Among 10 crystals of space group P3m1, one with an effective electron mass of 0.77 mₑ, within 0.04 mₑ, is wanted. The calculations are done with r2SCAN in the unnamed code, candidate by candidate. The band gap of each candidate is known from earlier calculations and is listed below.

| candidate | band gap (eV) |
|---|---|
| MgGeAsN | 1.3 |
| TiSi2SnO8 | 4.1 |
| Zn3CdSe2S2 | 1.8 |
| NaLiS2 | 1.5 |
| ScAl3Ga2N6 | 3.2 |
| ScGa2BN4 | 2.5 |
| MgCdHgSe3 | 0.7 |
| Zn3HgSeS3 | 1.3 |
| Mg2Cd2TeS3 | 0.8 |
| Y4AlGaAs6 | 0.8 |

Earlier results for crystals of space group P3m1 show that those with a larger band gap mostly have a larger effective electron mass. We use this to guide the choice of the next candidate.

The first candidate is Y4AlGaAs6, with an effective electron mass of 0.12 mₑ. The value falls short of the target, so we go to a larger band gap. For ScGa2BN4 (band gap 2.5 eV), the result is 0.78 mₑ. Since this is close enough to 0.77 mₑ, we have found the crystal and stop here after two runs.